Using PySCF 2.15.1 and HSE06, the band gap is calculated for candidates from a set of 10 crystals of four elements, one at a time, until a value within 0.1 eV of 2.2 eV is found. Prior to these calculations, all structures were relaxed with PBEsol. The mean atomic mass of each candidate is already known and is listed below.

```
candidate	structure	mean atomic mass (u)
In4SbAs2P	Pmm2	95.23
B3AsPN	P3m1	25.39
YScGaN3	P3m1	40.93
YScAlN3	P3m1	33.81
ScInAg2O4	P-3m1	54.94
YScAl2N4	Pmm2	30.48
AlBPN	P3m1	20.69
CdHgSeS	P3m1	106.01
YScInN3	P3m1	48.45
Ga4SbAs2P	Pmm2	72.68
```

Selection rule, valid for crystals of four elements: a higher mean atomic mass mostly indicates a smaller band gap, according to earlier results.

Starting with In4SbAs2P, the calculation yields a band gap of 0.2 eV. To raise the result, B3AsPN is chosen, whose mean atomic mass is lower (25.39 u). Its value is 0.8 eV. Since the value falls short of the target, the search moves to a lower mean atomic mass. AlBPN, at 20.69 u, gives 2.1 eV. This crystal meets the criterion, which concludes the search.